## Screening crystals of two elements by band gap

The question was which of 10 crystals of two elements has a band gap of 3.92 eV, to within 0.20 eV. I calculated the band gap for one candidate at a time with r2SCANh in VASP 6.6.1. The crystal structures themselves come from an earlier relaxation with r2SCAN+rVV10.

The table below lists each candidate together with its mean atomic mass, known beforehand.

| candidate | mean atomic mass (u) |
|---|---|
| BP (P6_3/mmc) | 21 |
| Ge2O3 (R-3) | 39 |
| GeSe (Pnma) | 76 |
| Se2C (Cmce) | 57 |
| SnSe (Pnma) | 99 |
| Se2C (Pbcn) | 57 |
| CrF6 (R-3) | 24 |
| Sn2O3 (R-3) | 57 |
| GeH4 (P2_12_12_1) | 15 |
| BN (P6_3/mmc) | 12 |

Past results for crystals of two elements show the mean atomic mass and band gap moving in opposite directions for the most part, with a higher mean atomic mass generally meaning a smaller band gap. That shaped the order of the search. GeH4 was calculated first and gave a band gap of 7.14 eV. Being above the target, this pointed towards a higher mean atomic mass, so I took Se2C (Cmce) next, with a mean atomic mass of 57 u, and got 2.57 eV. Fitting a straight line to the last two results gives a mean atomic mass of 45 u or so for the target. Among the rest, Ge2O3 is closest at 39 u, and its value came to 3.82 eV. This crystal fits the target, so no further candidates needed checking.